Target: a maximum zone-centre phonon frequency without LO shift of 467.54 cm⁻¹ for BaTiO3 (cubic perovskite), within 1.00 cm⁻¹, reached by adjusting the strain along [110] under uniaxial stress. Each run is a PBE calculation in Quantum ESPRESSO. Calculations are possible at -2.4, -1.6, -0.8 and 0 % and at no other setting.

At -2.4 %, the first result is 475.49 cm⁻¹.

An extreme setting was used first and produced a result above the target. Only one side of the range is left to search. -1.6 % gave 467.44 cm⁻¹.

This result lies within the tolerance, so no further runs are needed. Total: two runs.